To find out which biaxial strain in the (0001) plane brought the strain normal to the plane of BP (P-6m2) to 0.39 % (within 0.04 %), I did a series of calculations in tblite 0.8.0 with GFN1-xTB. I was limited to runs at -2, -1, +1 and +2 %, so no intermediate settings were tried.

The starting point was -1 %, and the run there gave 0.22 %. Since a crystal that is stretched in a plane usually gets thinner across it and the current value was too low, the next run went to -2 %. That run gave 0.39 %. Since that was close enough to 0.39 %, no further runs were needed.